The question is which pressure gives SiGe (zinc blende) a lattice parameter a of 5.5099 Å, to within 0.0060 Å. I answered it with r2SCAN calculations in VASP. Runs are only available at 0, 1.5, 3, 4.5 and 6 GPa.

A first run at 0 GPa gives 5.5436 Å. Pressure usually shortens the lattice parameters. With the current value too high, that points to 3 GPa, and the run there gives 5.4832 Å. The last two runs, joined by a straight line, put the target near 1.7 GPa. The closest available, 1.5 GPa, gives 5.5123 Å. Close enough to 5.5099 Å, so that ends the search after three runs.